In this exercise, the pressure is varied until the volume per atom of BaMnO3 (cubic perovskite) equals 11.22 Å³ within 0.05 Å³. The values are calculated with PBEsol using the unnamed plane-wave code. The admissible settings for a run are -2, -1, 0, 0.3, 0.7, 1.5, 3, 5 and 10 GPa. No other values can be treated.

Starting at 0 GPa, we obtain 11.69 Å³. We know from physics that pressure lowers the volume per atom. With the present value too high, the appropriate next setting is 3 GPa, and the calculation there gives 11.50 Å³. From a linear estimate based on the last two runs, the target should be reached at about 7.42 GPa. The run at 5 GPa, the nearest possible setting, gives 11.38 Å³. Drawing a straight line through the two most recent points, we expect the target at roughly 7.67 GPa. The closest setting we can use is 10 GPa. It gives 11.11 Å³. Between the neighbouring settings 5 GPa and 10 GPa the result passes through the target value 11.22 Å³, but neither setting brings it within the tolerance. The best available choice is 10 GPa, which gives 11.11 Å³. A linear estimate between the two results places the target near 7.96 GPa.